Which pressure gives TiTaWN3 (Pm) a lattice parameter b of 2.870 Å, within 0.001 Å? Runs with PBEsol in Quantum ESPRESSO 7.5 settle it. The search is limited to 0, 1.5, 3 and 4.5 GPa, as runs at other settings are not possible.

First run: 0 GPa, result 2.874 Å.
1.5 GPa comes next, because pressure usually shortens the lattice parameters and the value so far is too high. It gives 2.870 Å.
That result is close enough to 2.870 Å. The search stops after two runs.